This entry looks for a Young's modulus of 285.8 GPa, to within 6.0 GPa, among 11 crystals that contain carbon, calculating one candidate at a time with PET-MAD-S 1.6 in UPET. The table below collects the formation energy of each candidate, known from previous calculations.

\begin{tabular}{lrr}
\hline
candidate & structure & formation energy (eV/atom) \\
\hline
Si3PbC4 & Pmm2 & 0.2449 \\
HfTi4CN4 & R3m & -1.8076 \\
NbSiC2 & R3m & -0.0195 \\
HfTi3CN3 & R3m & -1.7571 \\
Zr2TaSi3C6 & P3m1 & -0.1639 \\
ZrTiC2 & I4\_1/amd & -0.9749 \\
TiTa2NbC4 & P2/m & -0.8345 \\
ZrHfC2 & P4/mmm & -1.0867 \\
ZrNbC2 & P4/mmm & -0.8546 \\
Hf4CN2 & I4/mmm & -1.4924 \\
TiSi2C3 & P3m1 & -0.2643 \\
\hline
\end{tabular}

Among crystals that contain carbon, a higher formation energy has mostly gone with a lower Young's modulus in earlier results, so the choice is made with that in mind.

First candidate: TiTa2NbC4, with a Young's modulus of 401.9 GPa.

With the value too high, NbSiC2 comes next for its higher formation energy of -0.0195 eV/atom, and it gives 248.8 GPa.

The two most recent results, joined by a straight line, point to a formation energy of roughly -0.2165 eV/atom. TiSi2C3, with -0.2643 eV/atom, is the nearest remaining candidate, and its calculation gave 289.9 GPa.

Close enough to 285.8 GPa. This crystal is the one, found after three runs.